## Finding the right share of As replaced by Sb for a chosen mean nearest-neighbour distance in Al4As3P (P-43m)

We want the share of As replaced by Sb at which Al4As3P (P-43m) has a mean nearest-neighbour distance of 2.53 Å, to within 0.01 Å, and we find it with WC calculations in SIESTA. Only 0, 33.3, 66.7 and 100 % are available as settings for the runs.

The first run, at 0 %, gives 2.43 Å. The opening run sat at one end of the range of settings, and its value was too low. With only one direction left to explore, we move to 66.7 %, which produces 2.50 Å. A linear estimate from the last two runs points to about 95 %. The nearest setting we can use is 100 %, and it gives 2.53 Å. With this result inside the tolerance, the search is complete after three runs.